## Finding the strain along [1-100] under uniaxial stress that gives MoP (WC type) a chosen transverse strain

This section looks for the strain along [1-100] under uniaxial stress at which the transverse strain of MoP (WC type) comes to 0.412 % (to within 0.040 %). The calculations use PET-OMAD-S in UPET 0.3.1. Only the settings -1.5, -0.75, +0.75 and +1.5 % are available for calculation.

The search starts at -0.75 %. The result there is 0.221 %. So far the result is too low. Given that a crystal that is stretched in one direction usually shrinks across it, the setting on the side indicated is -1.5 %, and it yields 0.433 %. The value lies inside the tolerance, so the search finishes with two runs. Between the runs, the value should equal 0.412 % exactly at about -1.426 %, by interpolation.